The volume per atom of crystals of space group Pmn2_1 and the search for a set value

Which of 11 crystals of space group Pmn2_1 has a volume per atom of 12.6 Å³, within 0.2 Å³? We calculate the volume per atom with MACE-MPA-0 in MACE 0.3.16, one candidate at a time. The table below gives the mean atomic mass of all candidates. These values are known beforehand.

```
candidate   mean atomic mass (u)
CoAgGe2                    78.02
ScNbGe2                    70.78
PdPtGe2                   111.69
PdRuSi2                    65.91
YSc3O6                     31.98
NiRuGe2                    76.26
Ti2Pt2SiGe                 97.77
FeTeSe                     87.47
VNiAs2                     64.87
HfTi3Si4                   54.30
MnCoAs2                    65.93
```

We use a trend from earlier results. In crystals of space group Pmn2_1, the volume per atom is mostly larger when the mean atomic mass is higher.

First candidate: ScNbGe2. Result: 17.7 Å³. Too high. We move to a lower mean atomic mass and pick YSc3O6, whose mean atomic mass is 31.98 u. This gives 11.5 Å³. Since the result is too low, we choose a crystal with a higher mean atomic mass. This is HfTi3Si4, at 54.30 u. Its result is 15.4 Å³. The search ends here without a match. The results so far and the search rule place the wanted mean atomic mass between 31.98 u and 54.30 u. No untried candidate falls in that range. The closest result is that of YSc3O6, at 11.5 Å³.